Target: minimum direct gap equal to 3.895 eV within 0.100 eV, among 13 crystals that contain oxygen. Method r2SCAN+rVV10, code unnamed, one candidate per run. Known formation energies from earlier calculations, per candidate:

| candidate | formation energy (eV/atom) |
|---|---|
| MgZnO2 (R-3m) | -2.31 |
| CrMoSO5 (Pm) | -1.57 |
| MoO3 (Cmcm) | -2.05 |
| ZrSn2Pb3O9 (P-3m1) | -2.02 |
| La2O3 (R-3) | -3.62 |
| LaGa2BiO6 (I-42m) | -2.35 |
| Sr2NbBiO6 (Amm2) | -2.57 |
| CaNiO2 (Cmcm) | -2.12 |
| Sc2O3 (R3m) | -3.78 |
| HfTi2GeO8 (Pmm2) | -2.95 |
| Zr2GeSnO8 (I-4) | -2.84 |
| HfTiSn2O6 (Pmm2) | -2.61 |
| Sr3Nb2CdO9 (P-3m1) | -2.96 |

In crystals that contain oxygen, the formation energy and minimum direct gap have mostly moved in opposite directions in earlier results: a higher formation energy, a smaller minimum direct gap. That is used to pick the next candidate.

Starting with HfTi2GeO8, the minimum direct gap comes out as 2.814 eV.

That is below target. Next is La2O3, with a lower formation energy of -3.62 eV/atom. Result: 4.156 eV.

That is above target. Next is Sr3Nb2CdO9, with a higher formation energy of -2.96 eV/atom. Result: 3.581 eV.

Nothing found. Going by the data collected and the rule the search follows, the window for formation energy is -3.62 eV/atom to -2.96 eV/atom, and no remaining candidate sits inside it. The nearest value came from La2O3: 4.156 eV.